The aim is to find the share of Se replaced by S that brings the volume per atom of PbSe (rock salt) to 27.85 Å³, within 0.10 Å³. Each run is a PET-OMAD-S calculation in UPET. For reference, the available settings are 0, 25, 50, 75 and 100 %, and no others.

We begin at 0 %, which gives 28.43 Å³.

A value above the target at the outermost setting leaves settings on one side only. The next, 50 %, yields 27.11 Å³.

The last two points define a straight line that meets the target at about 22 %. At 25 %, the closest available setting, the value is 27.78 Å³.

With this, the target of 27.85 Å³ is reached within the tolerance, and no further runs are needed.

For reference, the runs above are collected below in the order they were made.

```
share replaced (%)  volume per atom (Å³)
0                                  28.43
50                                 27.11
25                                 27.78
```